# Films that contain cobalt: selection by net spin moment per atom

Which of 14 films that contain cobalt has a net spin moment per atom of 1.89 μB, within 0.07 μB? To answer this, the net spin moment per atom is computed with PBEsol, using VASP, for one candidate at a time. For each candidate, the density of states near the Fermi level has already been calculated. These values are given in the table that follows.

```
candidate              crystal structure                     film  DOS within 0.2 eV of the Fermi level (states/eV per atom)
FeCo2(11-20)                       P-6m2                    7.3 Å                                                      0.940
ZnCo2Sn(110)                      P4/mmm                    8.6 Å                                                      0.882
Al3CoNiPt(010)                      Amm2                    4.1 Å                                                      0.733
CoAg(110)                         P4/nmm                    3.9 Å                                                      0.931
Al2CoCu2(0001)                         –  10 Å, Co at the surface                                                      0.864
CoNiPt2Si2(11-20)                    R3m                    5.7 Å                                                      0.773
MnCo(110)                      CsCl type                    4.0 Å                                                      1.579
CoCuAg2(010)                        C2/m                    8.0 Å                                                      0.834
Co3PdPt2O6(010)                     C2/m                    8.4 Å                                                      0.517
Al5Co4Ru(101)                          –  11 Å, Al at the surface                                                      0.648
FeCo2Se4(001)                       C2/m                    5.3 Å                                                      0.924
Al13Co6Ni3Ag2Ir6(110)                  –   8 Å, Ag at the surface                                                      0.566
Co4Ni(100)                          C2/m                   10.6 Å                                                      1.142
Co2Ni2Cu(001)                       Immm                    6.2 Å                                                      1.273
```

Among films that contain cobalt, a higher density of states near the Fermi level has mostly gone with a larger net spin moment per atom in earlier results, and the search makes use of this. For the first candidate, Co2Ni2Cu(001), the calculated net spin moment per atom is 1.00 μB. This is too low, so the next candidate should have a higher density of states near the Fermi level: MnCo(110), with 1.579 states/eV per atom. It gives 1.88 μB. This crystal meets the target of 1.89 μB within the tolerance, and the search ends after two runs.